# Matching a wanted band gap within crystals with the rock-salt structure

Out of 13 crystals with the rock-salt structure, which has a band gap of 5.3 eV, within 0.3 eV? I computed candidates one after another with HSE06 in VASP 6.6.1. The crystal structures used here were relaxed with PBE first.

The mean atomic mass is already known for each candidate:

| candidate | mean atomic mass (u) |
|---|---|
| NaBr | 51 |
| CaS | 36 |
| LiCl | 21 |
| MgS | 28 |
| KCl | 37 |
| ScSb | 83 |
| HoTe | 146 |
| CsCl | 84 |
| YAs | 82 |
| NaF | 21 |
| SrO | 52 |
| YSb | 105 |
| LaSb | 130 |

Among crystals with the rock-salt structure, those with a higher mean atomic mass have mostly had a smaller band gap in earlier results. That guides which candidate to try.

I started with SrO. Its band gap comes out as 4.8 eV. Fell short. Next, NaBr, whose mean atomic mass is lower at 51 u, gives 5.3 eV. That is the one, so no further candidates need to be checked.